Search among crystals of space group P31m that contain nitrogen for a set band gap

The task is to find a band gap of 2.948 eV, within 0.100 eV, among 13 crystals of space group P31m that contain nitrogen. Candidates are calculated one at a time using PBEsol in Quantum ESPRESSO. The table lists the volume per atom for each candidate, taken from earlier calculations.

```
candidate,volume per atom (Å³)
Sc6AsN5,15.438
Ga5InN6,11.974
TaNb2V3N6,11.598
TaNb2Cr3N6,11.392
AlGa5N6,11.229
Al2Ga3InSb3N3,19.597
Al5GaAs2N4,14.006
Al5GaN6,10.628
Al2InSi3C3N3,11.055
ScAl2Ga3N6,11.485
TaNbN,13.146
Ta2NbCr3N6,11.386
Al3GaB2N6,8.931
```

In earlier results for crystals of space group P31m that contain nitrogen, the volume per atom and the band gap mostly moved in opposite directions, with a larger volume per atom matching a smaller band gap. This informs which candidate comes next. We begin with ScAl2Ga3N6, which gives 2.726 eV. Too low. The next choice is Al2InSi3C3N3, whose volume per atom of 11.055 Å³ is smaller, and its result is 2.919 eV. The result is close enough to 2.948 eV, and this crystal completes the search.